### Al4CoNi3 (Pmmm): the biaxial strain in the (100) plane needed for a target density

For Al4CoNi3 (Pmmm), the biaxial strain in the (100) plane is sought that brings the density to 6.010 g/cm³, within 0.008 g/cm³, using r2SCAN calculations in VASP 6.6.1. Calculations are available only at -1, 0, +1 and +2 %.

The search starts at +1 %, which gives 6.077 g/cm³. The current value is too high, and stretching a crystal usually lowers its density. This points to +2 % as the next setting. It gives 6.007 g/cm³. This matches the target within the tolerance. The search ends here, after two runs. Exactly 6.010 g/cm³ would follow at about +1.96 %, by interpolation between the runs.